The aim here is to find the pressure that gives Li2TiWO6 (R3) a volume per atom of 10.266 Å³, within 0.050 Å³. All runs use PET-OMat-S, in UPET. Runs are available only at 0, 3, 6 and 9 GPa.

At 3 GPa, the first run gives 10.586 Å³.

The next run uses 6 GPa and gives 10.283 Å³. This choice follows from the last result, which was too high, and from the fact that pressure lowers the volume per atom.

This meets the target of 10.266 Å³ within the tolerance. The search is complete.